To find which of 13 point defects in crystals that contain carbon reaches a change in volume per atom of 2.67 % within 0.30 %, calculations with PBE in VASP are made candidate by candidate. Earlier calculations provide the distance to the site's neighbours for every candidate, as collected in the following table.

\begin{tabular}{lrrr}
\hline
candidate & crystal structure & defect & mean distance to neighbours (Å) \\
\hline
Ti4AlCdC2 & P-6m2 & Zn-doped, cell of 32 atoms & 2.988 \\
HfSiC2 & P3m1 & 12.5\% Ga & 2.109 \\
TiNb3Mo2C3 & P3m1 & V-doped, cell of 36 atoms & 2.059 \\
Ta4VC5 & R-3m & 6.67\% P & 2.451 \\
TiSiC2 & P6\_3mc & 12.5\% Sb & 2.128 \\
Si3GeC2 & I-4m2 & Ga-doped, cell of 30 atoms & 2.090 \\
Si2C & C2/m & 12.5\% As & 2.154 \\
Ta3CN2 & Amm2 & 16.7\% Bi & 2.466 \\
Al2CO & Ima2 & Se-doped, cell of 32 atoms & 2.356 \\
Ge5C3 & Pmm2 & 16.7\% P & 2.339 \\
Ta2Nb4C3 & P-3m1 & 25\% Mn & 2.001 \\
TiTa2C3 & P-3m1 & N-doped, cell of 24 atoms & 2.224 \\
TaNbC2 & P-3m1 & 25\% Sb & 2.255 \\
\hline
\end{tabular}

For point defects in crystals that contain carbon, earlier results indicate that the change in volume per atom is mostly larger where the distance to the site's neighbours is larger. The search uses this as a guide.

1. The first candidate is Se-doped Al2CO, and its change in volume per atom comes out as 5.73 %.
2. With the result above the target, Ga-doped Si3GeC2 is chosen for its smaller distance to the site's neighbours of 2.090 Å. It gives 1.18 %.
3. A straight line through the last two results puts the target at a distance to the site's neighbours of about 2.177 Å. Of those left, Si2C with 12.5% As comes nearest (2.154 Å), and it gives 2.52 %.

Since this is within the tolerance of the target value, this crystal is the one that was looked for, found after three runs.